We searched for the biaxial strain in the (110) plane at which the volume per atom of NbRh3 (Cu3Au type) equals 13.912 Å³ to within 0.060 Å³. All runs used HSE06 as implemented in the unnamed code. The calculations are limited to -3, -1.5, 0, +1.5 and +3 %.

The first run, at +3 %, gave 14.837 Å³.

So far the result is too high. It is known that stretching a crystal usually gives it more volume. The search therefore moves to +1.5 %. There the value is 14.519 Å³.

A linear estimate from the last two runs places the target near -1.4 %. We used the nearest available setting, -1.5 %, and obtained 13.922 Å³.

This meets the tolerance. In total, the search required three runs.